**Reaching a target density in RuGe2 (Cmce) by varying the biaxial strain in the (001) plane**

To find the biaxial strain in the (001) plane at which RuGe2 (Cmce) has a density of 8.48 g/cm³, within 0.01 g/cm³, a series of r2SCAN calculations was run in VASP. Runs can be performed at -2, -1, 0, +1 and +2 %, and at no settings in between.

The first run, at 0 %, gives 8.44 g/cm³.

At this point the result is too low. It is known that stretching a crystal usually lowers its density. This points the search toward -1 %, where the value is 8.48 g/cm³.

This is within the tolerance of the target, so the search ends here.